Target: a maximum zone-centre phonon frequency without LO shift of 854 cm⁻¹ for Li2TaNbO6 (R-3), within 1 cm⁻¹. The biaxial strain in the (0001) plane is varied in PBE runs with VASP. We can run at -1.5, 0, +1.5 and +3 % only.

The first run, at 0 %, gives 867 cm⁻¹. That is too high, and one run does not show which way to go, so a second run follows at +1.5 %: 860 cm⁻¹. A straight line through the two latest runs hits the target at about +2.8 %. At +3 %, the nearest available setting, the result is 854 cm⁻¹. The target, 854 cm⁻¹, is reached within tolerance, so the search ends here after three runs.